Which strain along [100] under uniaxial stress gives CuBiSeO (P4/nmm) the right density

Here we're looking for the strain along [100] under uniaxial stress that gives CuBiSeO (P4/nmm) a density of 8.82 g/cm³, within 0.01 g/cm³. The calculations are done with PET-MAD-S 1.6 in UPET. Keep in mind that the choices are -1.6, -0.8, 0, +0.8 and +1.6 %. We can't do a run at any other setting.

The first run, at -0.8 %, gives 8.79 g/cm³. We know that stretching a crystal usually lowers its density. With the current value too low, the sensible next step is -1.6 %, and that gives 8.82 g/cm³. So we're within the tolerance, and that ends the search.